For Sc2ZrHf5N2 (Amm2), we search for the biaxial strain in the (100) plane that gives a density of 10.354 g/cm³ within 0.020 g/cm³. The calculations use PBEsol in VASP. Only the settings -2.25, -1.5, -0.75 and 0 % are open to calculation.

Our first run uses 0 % and returns 10.153 g/cm³. So far the result is too low, and stretching a crystal usually lowers its density. The search therefore continues with -0.75 % and obtains 10.250 g/cm³.

The last two runs, joined by a straight line, point to about -1.55 %. At -1.5 %, the nearest available setting, the result is 10.351 g/cm³. This lies within the tolerance of the target, so the search ends.